### Screening crystals of space group P-6m2 for a chosen elastic constant C44

With MACE-MPA-0 in MACE 0.3.16, the elastic constant C44 of 10 crystals of space group P-6m2 is calculated in turn to find one within 3 GPa of 175 GPa.

Earlier calculations supply the following values of mean nearest-neighbour distance:

\begin{tabular}{lr}
\hline
candidate & mean nearest-neighbour distance (Å) \\
\hline
CoRu2Mo & 2.600 \\
VMoAs2 & 2.521 \\
Cu6PtIr & 2.603 \\
Ag3Au3Sn2 & 2.985 \\
InCu4Ag & 2.571 \\
Ni4PtGe & 2.430 \\
NbMo3N4 & 2.173 \\
Zr4AlCdC2 & 2.506 \\
CaMg4Ta & 2.899 \\
Ca3ZnO4 & 2.227 \\
\hline
\end{tabular}

Earlier results for crystals of space group P-6m2 show that those with a larger mean nearest-neighbour distance mostly have lower values of elastic constant C44. This guides the choice.

1. For Cu6PtIr, the first candidate, the elastic constant C44 is 40 GPa.
2. The value is too low, so NbMo3N4 is tried next for its smaller mean nearest-neighbour distance of 2.173 Å. It gives 177 GPa.

This crystal is the one looked for, found after two runs.